To settle which share of Se replaced by S yields a lattice parameter a of 6.2263 Å for PbSe2 (I4/mcm), within 0.0200 Å, a series of PBEsol calculations was run in the unnamed code. Runs are available at 0, 25, 50, 75 and 100 % and at no other settings.

The search begins at 75 %, where the result is 6.1532 Å. That is too low, but a single run does not reveal which way to go, so a second run follows at 100 %. It gives 6.0715 Å.

A linear estimate from the last two runs points to roughly 53 %, so the next run uses the nearest available setting, 50 %, and yields 6.2298 Å. This settles the question: at 50 % the value comes to 6.2298 Å, within range of 6.2263 Å, and it took three runs to get there.